The task: find the pressure at which the volume per atom of NaPTeSe (P3m1) comes to 30.075 Å³, within 0.200 Å³. The runs use rSCAN in VASP 6.6.1. For this search, the available settings are 0, 1.5, 3 and 4.5 GPa. Values in between cannot be calculated.

Run one is at 0 GPa. It yields 31.699 Å³. Here the result is too high. It is known that pressure lowers the volume per atom. Following this, we try 1.5 GPa. It yields 30.173 Å³. This is within the tolerance. The search ends.